Worked exercise: using PBEsol in VASP, determine the share of Al replaced by In for which the Grüneisen parameter of ScAl3 (Cu3Au type) equals 1.57 to within 0.02. Only the settings 0, 33.3, 66.7, 83.3 and 100 % can be computed. Intermediate values are not available.

The opening run is made at 100 %, and it returns 2.01. The opening run, at an extreme setting, gave too high a value. That leaves settings on a single side. Next is 66.7 %, with a result of 1.91. Not far enough yet, although the direction is right. A run further on, at 33.3 %, returns 1.74. We moved in the right direction but fell short, and the next run is therefore at 0 %. It yields 1.56. This meets the target of 1.57 within the tolerance, and the search ends after four runs. By interpolation between the runs made, the value would equal 1.57 at roughly 1.9 %.